At what pressure does KTaO3 (cubic perovskite) reach a density of 7.833 g/cm³, to within 0.030 g/cm³? Calculations with LDA in GPAW answer this. The set of possible runs is fixed: 0, 5, 10, 15 and 20 GPa.

The first run, at 5 GPa, gives 7.398 g/cm³.
The value so far is too low. Since pressure raises the density, the next run moves to 10 GPa, which gives 7.547 g/cm³.
Drawing a straight line through the last two results puts the target at roughly 19.6 GPa. We therefore run at 20 GPa, the closest setting available, and get 7.820 g/cm³.
This meets the target of 7.833 g/cm³ within the tolerance, so no further runs are needed.